**Search among crystals that contain silicon for a wanted minimum optical phonon frequency**

Here the question is which of 10 crystals that contain silicon reaches a minimum optical phonon frequency of 88.6 cm⁻¹ within 5.0 cm⁻¹, answered by calculating one candidate at a time with GFN1-xTB in tblite 0.8.0. For reference, the table below lists the volume per atom of all candidates, taken from earlier calculations.

\begin{tabular}{lr}
\hline
candidate & volume per atom (Å³) \\
\hline
Si2SnN4 (Imma) & 9.655 \\
Si3Ge3Sn2 (P3m1) & 25.113 \\
NbSi4C5 (P3m1) & 11.802 \\
Si9GeSn6 (R3m) & 26.051 \\
Si2Ge5Sn3 (R3m) & 26.009 \\
TaSi3Ge3C (P3m1) & 19.192 \\
Si6SnC (Cm) & 19.484 \\
Si5Ge2SnC4 (P3m1) & 15.056 \\
Si2PbN4 (I-42d) & 12.535 \\
Co3RhSi4 (R3) & 12.202 \\
\hline
\end{tabular}

In earlier results for crystals that contain silicon, a larger volume per atom usually came with a lower minimum optical phonon frequency. Candidates were selected with this in mind.

The search opens with Si6SnC, whose minimum optical phonon frequency comes out at 44.4 cm⁻¹.

Since the value is below the target, the next choice is Si2PbN4, whose volume per atom is smaller at 12.535 Å³. The result is 86.5 cm⁻¹.

This crystal is therefore the one sought, and the search ends here.